We are given 13 crystals that contain palladium and wish to find one whose shear modulus lies within 2.00 GPa of 29.58 GPa. The shear modulus is computed for a single candidate at a time, with PET-OMAD-S in UPET 0.3.1.

Earlier calculations have provided the volume per atom for every candidate. These are collected in the following table.

```
candidate           volume per atom (Å³)
Y2InPdGe4 (P4/mmm)                19.338
PdSeS (P2_1/c)                    20.177
CaPd2Ge2 (I4/mmm)                 18.365
AuPd3 (Cu3Au type)                15.122
Ca2MgPd2 (Immm)                   22.042
LiPd2Sn (Heusler)                 15.250
Ga2PdSi2 (P-3m1)                  17.194
PdPtSiGe (Pmc2_1)                 15.333
Ag9Pd5 (P3m1)                     15.842
PdPtTe2 (R3m)                     22.173
BePd (CsCl type)                  10.956
PdPtSiGe (Cm)                     15.336
Pd4Se5S3 (R3)                     18.415
```

We are guided by earlier results for crystals that contain palladium: within this group, a larger volume per atom mostly goes with a lower shear modulus. For the first candidate, Ca2MgPd2, we obtain a shear modulus of 25.89 GPa. Since the value is too low, we choose PdSeS, with a smaller volume per atom of 20.177 Å³, and obtain 19.50 GPa. This result for PdSeS runs against the rule of thumb, showing that other things besides the volume per atom matter. The search continues. Since the value is too low, we choose CaPd2Ge2, with a smaller volume per atom of 18.365 Å³, and obtain 29.15 GPa. This is the crystal that meets the target of 29.58 GPa, and we stop after three runs.